**Biaxial strain in the (010) plane as a control on the density of SnSiO4 (Cmmm)**

I sought the biaxial strain in the (010) plane at which the density of SnSiO4 (Cmmm) comes to 5.92 g/cm³ with a tolerance of 0.01 g/cm³, running PBEsol calculations in VASP at several settings. The available data are limited to the settings -1, -0.5, 0, +0.5 and +1 %.

A first calculation at 0 % yields 5.86 g/cm³. The search has so far produced a value that is too low. As stretching a crystal usually lowers its density, the setting to try next is -1 %. Its result is 5.97 g/cm³. A straight line through the last two runs reaches the target at about -0.55 %. The nearest available setting is -0.5 %, and there I obtain 5.91 g/cm³. With this result inside the tolerance, no further runs are needed. The search took three runs.